**Searching crystals that contain phosphorus for a chosen formation energy**

We look for a crystal among 15 crystals that contain phosphorus whose formation energy is -0.3795 eV/atom, within 0.0200 eV/atom. The formation energy is calculated with MACE-MPA-0+D3(BJ), using MACE, for one candidate after the other.

The following table shows the known mean atomic mass of each candidate.

<table>
<tr><th>candidate</th><th>structure</th><th>mean atomic mass (u)</th></tr>
<tr><td>Ga8AsP7</td><td>Cm</td><td>53.10</td></tr>
<tr><td>Zn2PCl</td><td>P3m1</td><td>49.30</td></tr>
<tr><td>BaPSe3</td><td>P2_1/c</td><td>81.04</td></tr>
<tr><td>Ga2AsP</td><td>Cm</td><td>61.34</td></tr>
<tr><td>Al2GaIn5Sb2P6</td><td>Pm</td><td>70.45</td></tr>
<tr><td>Al2In2As3P</td><td>Pmm2</td><td>67.42</td></tr>
<tr><td>SnPbAsP</td><td>R3m</td><td>107.95</td></tr>
<tr><td>In3As2P</td><td>Cmc2_1</td><td>87.55</td></tr>
<tr><td>Ga5InP6</td><td>Cm</td><td>54.11</td></tr>
<tr><td>Ga5AsP4</td><td>Cm</td><td>54.74</td></tr>
<tr><td>GePbP2</td><td>R3m</td><td>85.44</td></tr>
<tr><td>Ga6As5P</td><td>P3m1</td><td>68.66</td></tr>
<tr><td>Al5As3P2</td><td>R3m</td><td>42.16</td></tr>
<tr><td>In4As3P</td><td>Pmm2</td><td>89.38</td></tr>
<tr><td>Ga4InAs2P3</td><td>R3m</td><td>63.65</td></tr>
</table>

Among crystals that contain phosphorus, earlier results suggest that the formation energy is mostly higher when the mean atomic mass is higher. The search makes use of this trend.

The first candidate is In4As3P, with a formation energy of -0.1833 eV/atom. Since the result is above the target, we look for a lower mean atomic mass. Al2GaIn5Sb2P6, at 70.45 u, gives -0.1773 eV/atom. The result for Al2GaIn5Sb2P6 went the wrong way, despite the rule of thumb. The mean atomic mass alone does not settle the question, so we keep searching. Since the result is above the target, we look for a lower mean atomic mass. Ga5AsP4, at 54.74 u, gives -0.3951 eV/atom. That is close enough to -0.3795 eV/atom, and the search among the crystals is complete.